Target volume per atom: candidates among crystals that contain caesium

The task is to find a volume per atom of 19.66 Å³, within 0.30 Å³, among 11 crystals that contain caesium. Candidates are calculated one at a time using PBE+U in VASP 6.6.1. We start from the mean atomic mass of each candidate, already available and shown below.

| candidate | structure | mean atomic mass (u) |
|---|---|---|
| CsCoSn3O8 | Cm | 52 |
| CsRb2CrF7 | P4/mbm | 44 |
| Cs2Rb2Mn2O5 | C2/c | 57 |
| Cs2GdAgCl6 | Fm-3m | 74 |
| CsMnCuF6 | C2/c | 41 |
| Cs2In2Fe2O7 | P-31m | 55 |
| Cs2VF6 | Cmcm | 48 |
| Cs5MnFe2O6 | I-42d | 66 |
| Cs2FeAs2O7 | Cc | 49 |
| CsTlCoO2 | Cccm | 86 |
| CsTiCoO4 | Cm | 43 |

Candidates are chosen using a trend seen in earlier results for crystals that contain caesium. Those with a higher mean atomic mass mostly show a larger volume per atom.

1. The first result, for CsTlCoO2, is 20.25 Å³.
2. The result exceeds the target. We move to a lower mean atomic mass and take Cs2GdAgCl6 (74 u), which yields 32.43 Å³.
3. The result for Cs2GdAgCl6 moved away from the target, against the rule of thumb, so the mean atomic mass is not all that counts. The search continues. To bring the value down, the next candidate has a lower mean atomic mass. This is CsMnCuF6 at 41 u, giving 16.53 Å³.
4. A linear estimate from the last two results gives a mean atomic mass of about 47 u. The closest remaining candidate is Cs2VF6, at 48 u, which yields 19.63 Å³.

This is within the tolerance, so this crystal is the one sought.